# Finding the biaxial strain in the (001) plane at which Si2GeSnO8 (P2/m) reaches a target band gap

The question: at which biaxial strain in the (001) plane does the band gap of Si2GeSnO8 (P2/m) reach 2.53 eV, within 0.01 eV? We answer it with PBEsol calculations in GPAW. Only -0.75, 0, +0.75 and +1.5 % can be used as settings.

The first run is at +1.5 %. It gives 2.24 eV. As the first run was made at an end of the range and fell short, there is just one direction left to explore. Trying +0.75 % gives 2.33 eV. From the last two runs, a linear estimate gives about -0.92 %. The closest setting we can use is -0.75 %. This gives 2.53 eV. The tolerance is met, and no further run is needed.

The table sums up the runs. The rows follow the order of calculation.

| strain (%) | band gap (eV) |
|---|---|
| 1.5 | 2.24 |
| 0.75 | 2.33 |
| -0.75 | 2.53 |